Selecting among crystals of two elements by density

Which of 13 crystals of two elements has a density of 8.9 g/cm³, within 0.2 g/cm³? We answer this by calculating the density of one candidate after another with r2SCAN in VASP.

The table below gives the known mean atomic mass for every candidate.

| candidate | structure | mean atomic mass (u) |
|---|---|---|
| Bi2Te3 | R-3m | 160.2 |
| Nb3Sb2 | R-3m | 104.4 |
| Nb2O5 | Cm | 38.0 |
| NbS | rock salt | 62.5 |
| NbP2 | C2/m | 51.6 |
| Cu5Mo | R-3c | 68.9 |
| AsF3 | Fm-3m | 33.0 |
| Al2Pd | antifluorite | 53.5 |
| GaNi | CsCl type | 64.2 |
| Co2B | Fddd | 42.9 |
| GaBi | R-3m | 139.4 |
| Au3Pd | Pmmn | 174.3 |
| SrS2 | Immm | 50.6 |

For crystals of two elements, earlier results indicate that the density is mostly higher where the mean atomic mass is higher. This trend guides the search. The calculation begins with Nb3Sb2 and yields 8.1 g/cm³. This is below the target, so a crystal with a higher mean atomic mass is next: GaBi, with 139.4 u. It gives 8.8 g/cm³. After two runs, the target is met by GaBi, with 8.8 g/cm³.